Among 11 crystals that contain oxygen, I looked for one with a maximum zone-centre phonon frequency without LO shift of 1045 cm⁻¹, within 30 cm⁻¹, calculating the maximum zone-centre phonon frequency without LO shift with PET-MAD-S 1.6+D3(BJ) in UPET 0.3.1 for one candidate at a time.

For each candidate, the mean nearest-neighbour distance has been calculated previously and is given in the following table.

```
candidate         structure  mean nearest-neighbour distance (Å)
BaZrO3     cubic perovskite                               2.2688
PtO2              CdI2 type                               2.0288
NbVO5                Pmn2_1                               1.7572
Sr2TiO4              I4/mmm                               2.1047
Zn2CdO3               I-4m2                               2.0045
LiCoO2                 R-3m                               1.9520
CaAlBiO              P6_3mc                               2.1599
PtO                P4_2/mmc                               2.0361
Si2SnO6                C222                               1.6436
H4CN2O             P2_12_12                               1.0719
GeO2                 P6_222                               1.7272
```

For crystals that contain oxygen, earlier results indicate that the maximum zone-centre phonon frequency without LO shift is mostly lower where the mean nearest-neighbour distance is larger. The choice of candidates followed this.

1. For CaAlBiO, the first candidate, the result was 753 cm⁻¹.
2. That is too low, so I took a crystal with a smaller mean nearest-neighbour distance next: PtO, with a mean nearest-neighbour distance of 2.0361 Å. It gave 691 cm⁻¹.
3. Contrary to the rule of thumb, PtO moved the result away from the target. The mean nearest-neighbour distance clearly does not decide the matter alone, and the search went on. To bring the value up, the next crystal needed a smaller mean nearest-neighbour distance. I took LiCoO2, with 1.9520 Å, and the result was 607 cm⁻¹.
4. The value for LiCoO2 departed from the target rather than approaching it. The mean nearest-neighbour distance therefore cannot be all that matters, but the search continued. As the value was too low, I moved to NbVO5, whose mean nearest-neighbour distance of 1.7572 Å is smaller. It gave 997 cm⁻¹.
5. On a straight line through the two latest results, the target corresponds to a mean nearest-neighbour distance of about 1.7332 Å. Among the remaining crystals, GeO2 is closest at 1.7272 Å. It gave 1042 cm⁻¹.

That result identifies the crystal I was looking for, and no further candidates were examined.